### Mean nearest-neighbour distance of GaAlSb2 (Cm) as a function of strain along [010] under uniaxial stress

This search determines the strain along [010] under uniaxial stress that gives GaAlSb2 (Cm) a mean nearest-neighbour distance of 2.6647 Å within 0.0004 Å. Each run is an r2SCAN calculation in VASP. Only the following settings can be computed: -1.5, 0, +1.5 and +3 %.

At 0 %, the first calculation gives 2.6624 Å. The value so far is too low. Since stretching a crystal usually moves its atoms apart, the next setting is +1.5 %, which gives 2.6646 Å. This run is within the tolerance. No further settings are tried.